Which of the crystals that contain yttrium has the wanted effective electron mass

Among 14 crystals that contain yttrium, the question is which has an effective electron mass of 0.42 mₑ, within 0.02 mₑ. To answer it, candidates are calculated in turn with LDA in CP2K 2026.2. The table below lists the minimum direct gap of each candidate, taken from earlier calculations.

| candidate | minimum direct gap (eV) |
|---|---|
| YGa2InO6 (R3) | 2.680 |
| YScAl2N4 (R-3m) | 1.421 |
| YAlO3 (cubic perovskite) | 3.414 |
| Y2Sc3InN6 (C2/m) | 1.224 |
| LaYTe3 (P3m1) | 0.843 |
| YInCO (P6_3mc) | 1.255 |
| YAlN2 (P-6m2) | 0.577 |
| Y3GaN4 (P-43m) | 0.358 |
| YGaN2 (P-4m2) | 1.852 |
| Y2Sc5InN8 (C222) | 0.323 |
| YAlO3 (Imma) | 4.334 |
| Y2Al5N7 (R-3m) | 1.277 |
| YGaCu2S4 (I-4) | 1.399 |
| Y2GaBN4 (Pm) | 1.794 |

For crystals that contain yttrium, previous results suggest a simple guide: where the minimum direct gap is larger, the effective electron mass is mostly larger as well. The candidates are picked with this in mind. The search starts with Y2Sc3InN6, which gives 0.30 mₑ. The value is too low. A larger minimum direct gap should help, so YGaN2 (1.852 eV) is next. Its result is 0.23 mₑ. This is a step in the wrong direction. For YGaN2 the minimum direct gap did not predict the result well, which shows that other factors matter too. The search goes on. Since the result lies below the target, we turn to a crystal with a larger minimum direct gap. This is YGa2InO6, at 2.680 eV, and it gives 0.28 mₑ. The result falls short, and the next choice is YAlO3 (cubic perovskite), whose minimum direct gap of 3.414 eV is larger. It yields 0.42 mₑ. With this result the search is complete, and this is the crystal that was looked for.